The question is at which strain along [0001] under uniaxial stress the volume per atom of Al4Pt3Ir (R3) reaches 14.246 Å³, within 0.009 Å³. I answered it with r2SCAN+rVV10 calculations in the unnamed plane-wave code. Any run would have to use one of -2, -1, 0, +1 and +2 %.

At 0 %, the first result is 14.290 Å³. The current value is too high. The relevant fact here is that stretching a crystal usually gives it more volume. Following it, the next setting is −2 %. That run gives 14.205 Å³. A straight line through the last two runs reaches the target at about −1.0 %. The nearest available setting is −1 %, which gives 14.246 Å³. That is within the tolerance, so the search stops here.